How the Young's modulus of BAs (zinc blende) responds to strain along [001] under uniaxial stress

The aim is to find the strain along [001] under uniaxial stress at which the Young's modulus of BAs (zinc blende) reaches 286.3 GPa, within 0.5 GPa. Calculations with PBEsol in Quantum ESPRESSO answer this. Runs were possible only at the settings 0, +0.8, +1.6 and +2.4 %.

At 0 %, the calculation yields 295.8 GPa. Since the first setting lies at one end of the range, a result that is too high leaves only one side open. The search moves to +0.8 %. This run gives 293.3 GPa.

A linear estimate from the last two points puts the target near +3.04 %. We run at +2.4 %, the closest setting available. The result is 286.6 GPa. This value meets the target of 286.3 GPa within the tolerance. The search is complete.